## Finding the share of As replaced by P that gives GaAs (zinc blende) a chosen volume per atom

Using LDA in GPAW, we look for the share of As replaced by P that brings the volume per atom of GaAs (zinc blende) to 21.0 Å³, within 0.1 Å³. Here the calculation accepts only a few settings, namely 0, 25, 50, 75 and 100 %.

Our first setting is 50 %. It gives 21.2 Å³.
The value lies above the target. A single run gives no direction, so we add a second run at 75 %, which gives 20.6 Å³.
The search ends without a match. Between the neighbouring settings 50 % and 75 % the result crosses 21.0 Å³, yet both miss the tolerance. 50 % gives the nearest value, 21.2 Å³, and the crossing lies at about 58 % by linear interpolation.